Which strain along [0001] under uniaxial stress gives Hf2W2C3 (R-3m) a density of 14.02 g/cm³, to within 0.01 g/cm³? PET-OMat-S runs in UPET 0.3.1 settle this. Runs are possible only at the following settings: 0, +0.5, +1 and +1.5 %.

At 0 % the first run gives 14.11 g/cm³.
The result so far is too high. As stretching a crystal usually lowers its density, the search moves to +0.5 %, which yields 14.08 g/cm³.
A straight line through the last two runs reaches the target at about +1.50 %. The nearest available setting is +1.5 %, which gives 14.02 g/cm³.
That is within the tolerance. The search stops here, after three runs.

Every run made so far is collected below, earliest first.

| strain (%) | density (g/cm³) |
|---|---|
| 0 | 14.11 |
| 0.5 | 14.08 |
| 1.5 | 14.02 |